The task is to find the strain along [010] under uniaxial stress that brings the mean nearest-neighbour distance of NiPdPt2 (Pmmm) to 2.6848 Å, within 0.0003 Å. Each run is a calculation with PET-OMat-S in UPET. Runs are possible only at the settings -3.6, -2.4, -1.2 and 0 %.

A first calculation at 0 % yields 2.6856 Å. We have a value that is too high. It is known that stretching a crystal usually moves its atoms apart. That points the search toward -2.4 %. With -2.4 % we obtain 2.6818 Å. The target is enclosed by the runs at -2.4 % and 0 %. A run at -1.2 %, inside this range, gives 2.6849 Å. The value matches the target within the tolerance. The search is complete after three runs.